# The share of Pb replaced by Sn at which MgPbSeS (R3m) reaches a target band gap

The aim of this experiment is to find the share of Pb replaced by Sn at which MgPbSeS (R3m) has a band gap of 0.81 eV, with a tolerance of 0.02 eV. The runs use r2SCAN in VASP 6.6.1. The structures used here had been relaxed beforehand with a different method, PBE. Calculations are available only at the following settings: 0, 33.3, 66.7 and 100 %.

A first calculation at 33.3 % returns 0.95 eV. This is too high. One run does not show which way to move, so a second run is made at 100 %. It gives 0.73 eV.

A linear estimate from the last two points puts the target near 76 %, so the run is made at 66.7 %, the closest setting available, and gives 0.81 eV. The deviation from the target is now within the tolerance. The search therefore ends after three runs.